Which strain along [001] under uniaxial stress gives Li3AsO4 (Pmn2_1) a volume per atom of 10.565 Å³, within 0.010 Å³? We answer this with PET-OMAD-S calculations in UPET. Here the calculation accepts only a few settings, namely -1.2, 0, +1.2 and +2.4 %.

The first run, at +1.2 %, gives 10.639 Å³. The last value is too high, and stretching a crystal usually gives it more volume. So we step to -1.2 %, where the calculation returns 10.492 Å³.

We fit a straight line to the last two runs and read off about 0.0 %. The run at 0 %, nearest to that, gives 10.560 Å³. This result meets the target within the tolerance, and the search ends.